In2SbAs (P3m1): biaxial strain in the (0001) plane required for a target mean nearest-neighbour distance

For In2SbAs (P3m1), the aim is a mean nearest-neighbour distance of 2.7441 Å, within 0.0020 Å, by adjusting the biaxial strain in the (0001) plane. Each run is calculated with PBE in VASP. No settings other than 0, +1, +2 and +3 % were accessible to the calculations.

Starting at 0 %, the result is 2.7339 Å. It is known that stretching a crystal usually moves its atoms apart. As the current value is too low, the next run uses +1 % and gives 2.7440 Å. This is close enough to the target, and two runs suffice.